Screening crystals that contain magnesium for a target shear modulus

The search covers 11 crystals that contain magnesium for a shear modulus of 21.70 GPa ± 1.00 GPa. Each candidate is calculated separately with MACE-MPA-0 in MACE 0.3.16.

Earlier calculations provide the following formation energies for the candidates.

| candidate | formation energy (eV/atom) |
|---|---|
| MgCdCuO3 (Cm) | −1.44 |
| MgCr2Se4 (spinel) | −0.73 |
| Mg3Zn2CuO6 (Cm) | −1.99 |
| Mg2In2HgPb (Pm) | −0.05 |
| MgCu7O8 (Pm) | −0.82 |
| Mg3Zn5Se8 (Pm) | −0.91 |
| Y2Mg3As4 (P-43m) | −0.70 |
| MgPb6Se7 (R-3m) | −0.65 |
| BaMg2Sb2 (P-3m1) | −0.77 |
| BaMgGa (P4/nmm) | −0.32 |
| Mg2ZnCdO4 (R-3m) | −2.03 |

For crystals that contain magnesium, earlier results link a higher formation energy to a lower shear modulus in most cases. This trend guides which candidate comes next.

1. Candidate one, MgCdCuO3, yields 24.51 GPa.
2. To bring the value down, Mg3Zn5Se8 (formation energy −0.91 eV/atom, so higher) is tried: 21.15 GPa.

That meets the target within the tolerance. This crystal is the one sought, and the search ends here.